I want to find, among 10 crystals of three elements, one with a minimum direct gap of 2.351 eV within 0.200 eV. Each candidate is calculated separately with G0W0@PBE in VASP. I did not relax the structures again, as this had been done beforehand with LDA.

I use the known mean atomic mass of the candidates, given in the following table.

```
candidate  structure  mean atomic mass (u)
Al3BN4          P3m1                  18.5
GaAlAs2        P-4m2                  61.6
Al2InN3         P3m1                  35.1
GaAlSb2         P3m1                  85.1
Ga3AsP2        I-4m2                  57.7
AlTlSe2       I4/mcm                  97.3
Cs2PdC2        P-3m1                  79.3
Zn2TeSe         P3m1                  84.3
CaClF         P4/nmm                  31.5
GaInO3      P6_3/mmc                  46.5
```

Among crystals of three elements, a higher mean atomic mass has mostly gone with a smaller minimum direct gap in earlier results, and this guides my choice.

For Zn2TeSe, my first candidate, I obtain 1.507 eV.

The result is below the target. Next I try Cs2PdC2, whose mean atomic mass is lower (79.3 u), and obtain 2.427 eV.

The result is within the tolerance, so this is the crystal I wanted.